Finding the right electronic permittivity among crystals that contain scandium

Which of 10 crystals that contain scandium has an electronic permittivity of 4.508, within 0.200? We calculate the electronic permittivity with PBEsol in the unnamed code, one candidate at a time. We already know the band gap of each candidate from earlier calculations:

```
candidate           band gap (eV)
LiScS2 (R-3m)               1.332
ScTaPb2O6 (P2_1/c)          2.549
Sc3AlInN5 (R3m)             0.837
Sc2AlInN4 (Cm)              1.263
CuScO2 (P6_3/mmc)           2.328
Y2ScGaN4 (R3m)              0.499
ScAl2Ga3P6 (P3m1)           1.047
ScAlN2 (R3m)                2.949
YScO3 (Cm)                  3.769
LiScO2 (P6_3/mmc)           3.776
```

We can lean on earlier results for crystals that contain scandium. In those, crystals with a larger band gap mostly had a lower electronic permittivity. The choice follows this trend. First candidate: Sc2AlInN4. Its electronic permittivity is 8.700. That is too high. So next we pick a crystal with a larger band gap: YScO3, at 3.769 eV. It gives 4.435. This is the crystal we were looking for.